This section searches 13 crystals that contain strontium for one whose formation energy is -3.4751 eV/atom, within 0.1000 eV/atom. Each candidate is calculated in turn with LDA in GPAW 26.7.0.

Values of the volume per atom for all candidates come from earlier calculations and are shown here.

```
candidate            structure  volume per atom (Å³)
Sr2InSbO6               P4/mmm                 13.15
SrCd2As2                 P-3m1                 24.09
Sr3LaSi8                  C222                 21.34
SrTiO3        cubic perovskite                 11.51
SrLaGe4                 P6/mmm                 23.42
BaSrHf2O6               P4/mmm                 13.77
SrO                  rock salt                 16.34
Sr2TaAlO6                Fm-3m                 11.43
Ba2Sr4SnPbO2             P-4m2                 27.51
Sr2HfTiO6                 Amm2                 12.64
SrGe2                CdI2 type                 23.96
SrCaRu4P4                 Cmmm                 16.08
SrAs2O6                  P-31m                 12.21
```

Since earlier results for crystals that contain strontium show a larger volume per atom mostly going with a higher formation energy, the volume per atom is used to guide the choice.

1. The search starts with SrCaRu4P4, which gives a formation energy of -0.9692 eV/atom.
2. This is too high, so a crystal with a smaller volume per atom is next: Sr2TaAlO6, whose volume per atom is 11.43 Å³. It gives -3.4760 eV/atom.

With this, the search has found the crystal it was looking for after two runs.